### Finding the pressure that gives GaIn2BN4 (Cm) a target volume per atom

The aim of this search is to find the pressure at which the volume per atom of GaIn2BN4 (Cm) reaches 11.877 Å³, within 0.030 Å³. Each run is a PET-OMAD-S calculation in UPET. Calculations are possible at 0, 2, 4 and 6 GPa. Settings in between these values are not covered.

The starting point is 6 GPa, and the result there is 11.514 Å³. The current result is too low. Since pressure lowers the volume per atom, the next setting is chosen on the side that corrects this, which is 4 GPa. It gives 11.645 Å³. A linear estimate from the last two results places the target near 0.5 GPa. The next run is therefore at 0 GPa, the closest setting available, and it gives 11.934 Å³. Since the results at 0 GPa and 4 GPa lie on either side of the target, the next run is placed between them, at 2 GPa. It gives 11.783 Å³. The search ends without a setting inside the tolerance. Between 0 GPa and 2 GPa, two adjacent settings, the result passes through 11.877 Å³, yet neither run is close enough. The nearer one is 0 GPa, giving 11.934 Å³, and a linear estimate puts the target at roughly 0.8 GPa.